The biaxial strain in its plane required for InTe (single layer) to have an electron affinity of 4.26 eV, within a tolerance of 0.02 eV, is found through a series of LDA calculations in CP2K 2026.2. Runs can be carried out at 0, +0.5, +1 and +2 %, and at no other setting.

The opening run is made at 0 % and gives 3.95 eV. The value from the first run, made at the end of the available range, is too low. The search accordingly moves to the settings that remain on one side, beginning with +0.5 %, which gives 4.03 eV. By a linear estimate through the last two points, the target lies at about +1.94 %. The next run therefore uses +2 % and gives 4.26 eV. With the result inside the tolerance, the search is complete after three runs.